Tuning the minimum direct gap of BN (P6_3/mmc) by uniaxial strain along x

This section determines the uniaxial strain along x at which the minimum direct gap of BN (P6_3/mmc) reaches 4.97 eV, within 0.02 eV. The answer is obtained from r2SCAN+rVV10 calculations in the unnamed plane-wave code. The available runs are restricted to the settings -0.92, -0.88, 0, +2.85 and +5.35 %.

A first calculation at 0 % gives 5.18 eV.
The result lies above the target. To establish the direction, a second calculation is carried out at -0.88 %, which yields 5.20 eV.
The last step moved away from the target, so the next run is at +5.35 %, on the other side. It gives 4.76 eV.
The last two results, joined by a straight line, reach the target at roughly +2.377 %. At +2.85 %, the nearest available setting, the result is 4.97 eV.
This lies within the tolerance, and the search is complete after four runs.